The goal is a lattice parameter a of 3.810 Å for CaMgF4 (Cmc2_1), within 0.005 Å. We look for the pressure that gives it. The runs use PET-OMat-S+D3(BJ) in UPET. Nothing between the listed points is computed. The available settings are 0, 4, 8 and 16 GPa.

Start with 0 GPa. The value comes out at 3.845 Å. Right now we are too high. From physics, pressure usually shortens the lattice parameters. So the next run should use 8 GPa. That run gives 3.785 Å. From a straight line through the last two runs, the target sits at roughly 4.7 GPa. Running at 4 GPa, the closest option, gives 3.811 Å. That is close enough to the target. The search took three runs.